# Searching crystals of three elements for a given effective hole mass

Let's find a crystal among 10 crystals of three elements whose effective hole mass is 0.57 mₑ, within 0.06 mₑ. We run VASP with PBEsol on one candidate at a time. Here is the minimum direct gap for each candidate, known from earlier calculations:

```
candidate     structure  minimum direct gap (eV)
MgZn3Te4          P-43m                     1.32
HfSn2O6           P-3m1                     2.29
PtSnS4            P-4m2                     1.58
Ag5AsS4          Cmc2_1                     0.69
ZrSi3O8            P3m1                     4.64
HgPdP4               Pc                     0.59
ZrSnC2            P-4m2                     0.56
ZnSiP2            I-42d                     1.17
HfCoBi     half-Heusler                     1.44
YAs3O8               Cm                     1.88
```

For crystals of three elements, earlier results suggest that a larger minimum direct gap mostly goes with a larger effective hole mass. That tells us which candidate to try.

Starting with HfSn2O6, the effective hole mass is 1.35 mₑ. Too high. Ag5AsS4, whose minimum direct gap is 0.69 eV, is smaller in minimum direct gap and gives 0.91 mₑ. The result exceeds the target. The next choice, ZrSnC2, has a smaller minimum direct gap of 0.56 eV and gives 0.56 mₑ. That settles it: this is the crystal we were looking for, found after three runs.